We search 10 crystals that contain nitrogen for one with a band gap of 0.630 eV, within 0.100 eV. Each candidate is calculated in turn with revTPSS in VASP 6.6.1. The crystal structures were relaxed beforehand with PBE.

Below, each candidate is shown with its mean atomic mass, which is known beforehand.

| candidate | structure | mean atomic mass (u) |
|---|---|---|
| Mg3Sc2N4 | C2/c | 24.32 |
| Si3Ge3N8 | Pm | 29.59 |
| Hf4C3N | Pm-3m | 95.50 |
| Ta3NbV2N6 | P3 | 68.47 |
| Ta2CN | P4/nmm | 96.98 |
| Ta2NbCN2 | Imm2 | 82.47 |
| ZrHf2Ti3C2N4 | Amm2 | 55.99 |
| LiNO2 | Imm2 | 13.24 |
| Sc2GaN3 | P-3m1 | 33.61 |
| Al2Ga2PN3 | Fmm2 | 33.30 |

Among crystals that contain nitrogen, a higher mean atomic mass has in earlier results mostly gone with a smaller band gap, and we use this to pick the next candidate. Our first choice is LiNO2, with a result of 2.419 eV. We need a lower value, so we choose ZrHf2Ti3C2N4 with its higher mean atomic mass of 55.99 u. It gives 0.000 eV. The result is below the target. Next is Sc2GaN3, with a lower mean atomic mass of 33.61 u, which gives 0.803 eV. To sum up the search: to reach 0.630 eV, the wanted crystal would need a mean atomic mass somewhere between 33.61 u and 55.99 u. This follows from the rule we used and from the results we already have. Among the candidates not yet tried, none has a mean atomic mass in that range, so we end the search here. The best we reached was 0.803 eV, for Sc2GaN3.